Selecting, from crystals of two elements, a crystal of given mean nearest-neighbour distance

The question considered here is which of 8 crystals of two elements reaches a mean nearest-neighbour distance of 2.66 Å to within 0.04 Å. Calculations in VASP with optB86b-vdW address it, candidate by candidate. For all candidates, the mean atomic mass is known in advance and is given below.

| candidate | mean atomic mass (u) |
|---|---|
| YRh (CsCl type) | 95.91 |
| NiTe (R3m) | 93.15 |
| SiGe (NiAs type) | 50.36 |
| TiPd7 (Fm-3m) | 99.10 |
| MoB2 (P6/mmm) | 39.19 |
| ZrTi (P-3m1) | 69.55 |
| MoGe2 (P6_222) | 80.40 |
| SnO2 (Fddd) | 50.24 |

For crystals of two elements, previous results suggest that the mean atomic mass and the mean nearest-neighbour distance tend to rise together: those with a higher mean atomic mass mostly have a larger mean nearest-neighbour distance. This serves as a guide in the present search.

The first candidate is ZrTi, with a mean nearest-neighbour distance of 2.92 Å. The result is above the target, which points to a crystal with a lower mean atomic mass. For SiGe, with a mean atomic mass of 50.36 u, the value obtained is 2.63 Å. The deviation from the target lies within the tolerance. This crystal is accordingly the one sought, found after two runs.